Finding the right share of Se replaced by S for a target lattice parameter a in GeSe (single layer)

For GeSe (single layer), I searched for the share of Se replaced by S that sets its lattice parameter a to 3.849 Å, within 0.009 Å, using PET-OMAD-S in UPET 0.3.1. I could only run the calculations at 0, 25, 50, 75 and 100 %, so the answer has to come from those settings.

At 100 %, the result is 3.706 Å. Because I had started at an extreme setting and fallen short, there was only one direction left to go. I moved to 50 % and obtained 3.803 Å. Drawing a straight line through the last two results, I expect the target near 26 %. I ran the closest available setting, 25 %, and got 3.849 Å. That is close enough to the target of 3.849 Å, so the search ends after three runs.

Laid out in one place, and in the order in which they were made, the runs look like this.

\begin{tabular}{lr}
\hline
share replaced (\%) & a (Å) \\
\hline
100 & 3.706 \\
50 & 3.803 \\
25 & 3.849 \\
\hline
\end{tabular}